# Finding a wanted band gap among crystals of space group P-62c

Which of 8 crystals of space group P-62c has a band gap of 4.5 eV, within 0.2 eV? We calculate the band gap one candidate at a time with r2SCAN in the unnamed code. Earlier work has given us the formation energy for all candidates, shown in the following table.

```
candidate   formation energy (eV/atom)
BaScBO3F2                      −3.5722
Mo3AsP2                        −0.5469
BaBe3O4                        −2.9453
BaAlBO3F2                      −3.4527
BaSrH3Se6N                     −0.5759
BaGaBO3F2                      −3.0572
Ta2NbC3                        −0.2015
Ca3Ag3AsP2                     −0.8818
```

For crystals of space group P-62c, earlier results suggest a simple guide: a higher formation energy usually comes with a smaller band gap.

Our first calculation is for BaGaBO3F2, and it gives a band gap of 6.0 eV.

Too high. We move to BaBe3O4, whose formation energy is higher at −2.9453 eV/atom, and get 4.8 eV.

That is too high, so the next candidate should have a higher formation energy: Ca3Ag3AsP2, with −0.8818 eV/atom. It gives 0.0 eV.

This search ends without a hit. The guiding rule, together with the three runs made, suggests a formation energy somewhere from −2.9453 eV/atom to −0.8818 eV/atom, yet every candidate left to try sits outside that range. The nearest value came from BaBe3O4, at 4.8 eV.